Suppose we need a crystal with a minimum optical phonon frequency of 39 cm⁻¹, within 2 cm⁻¹, from a set of 8 crystals of space group Cmm2. Calculations with PBEsol in GPAW 26.7.0 are done for one candidate after another. We begin from the bulk modulus of each candidate, known from earlier calculations and shown in the table below.

| candidate | bulk modulus (GPa) |
|---|---|
| Si2GeSnO8 | 248 |
| Zr2GeSnO8 | 211 |
| Zn3PbSe2S2 | 48 |
| TaCu3As2I2 | 32 |
| Zn3SnSe2S2 | 50 |
| HfGe2SnO8 | 220 |
| Si5Sn3 | 68 |
| Hf2GeSnO8 | 219 |

Since earlier results for crystals of space group Cmm2 show that a higher bulk modulus mostly goes with a higher minimum optical phonon frequency, this trend serves as a guide in the search.

The first candidate is HfGe2SnO8, and its minimum optical phonon frequency comes out as 88 cm⁻¹. Being above the target, this points to a lower bulk modulus, so we try Si5Sn3 at 68 GPa. It yields 53 cm⁻¹. The value lies above the target, so the next candidate should have a lower bulk modulus. We choose Zn3PbSe2S2 (48 GPa) and obtain 32 cm⁻¹. A linear estimate from the last two results suggests a bulk modulus near 55 GPa. The closest remaining candidate is Zn3SnSe2S2, at 50 GPa, which yields 39 cm⁻¹. This is the crystal that was sought, so the search ends here.